The aim was to find the biaxial strain in the (100) plane at which the volume per atom of Co5Pd3 (Pm) reached 12.18 Å³, within 0.01 Å³. This was done with PBEsol calculations in VASP. Runs could be performed only at -1, -0.5, 0, +0.5 and +1 %.

The search began at 0 %, which gave 12.15 Å³. The value so far was too low. Since stretching a crystal usually gives it more volume, the next run used +0.5 %, which gave 12.22 Å³. No setting met the tolerance. The neighbouring settings 0 % and +0.5 % bracketed the target of 12.18 Å³, and the nearer result came from 0 %, at 12.15 Å³. Linear interpolation between them placed the target at about +0.21 %.